The question is at which pressure the change in volume per atom of Ba2ZrTiO6 (P4/mmm) reaches -2.05 %, within 0.30 %. Calculations with PBEsol in VASP answer it. Calculations are available only at 4, 8, 12 and 16 GPa.

At 8 GPa, the first run gives -4.22 %.

The result is below the target. A single run gives no direction. So a second run follows at 16 GPa, and it gives -7.65 %.

The last two runs define a straight line. That line meets the target at about 2.9 GPa. The next run is at the nearest available setting, 4 GPa, and gives -2.23 %.

This is within the tolerance of the target. The search stops here.